At what share of Al replaced by In is the lattice parameter a of Al3BSb2As2 (Amm2) 4.1362 Å, to within 0.0200 Å? We find out with r2SCAN calculations in VASP 6.6.1. Runs are possible only at 0, 33.3, 66.7 and 100 %.

The first run, at 0 %, gives 4.0302 Å. The first run sits at an end of the available range, and its value is too low. This leaves settings on one side only. The next run uses 66.7 % and gives 4.1796 Å. A linear estimate places the target at about 47 %. Since 33.3 % is the nearest available setting, the next run uses it and gives 4.0879 Å. The search ends without a match. The target of 4.1362 Å lies between the results for 33.3 % and 66.7 %, two neighbouring settings, yet both miss by more than the tolerance. 66.7 % comes closest and gives 4.1796 Å. Linear interpolation puts the target at about 51 %.

The following table gives every run, in the order it was made.

| share replaced (%) | a (Å) |
|---|---|
| 0 | 4.0302 |
| 66.7 | 4.1796 |
| 33.3 | 4.0879 |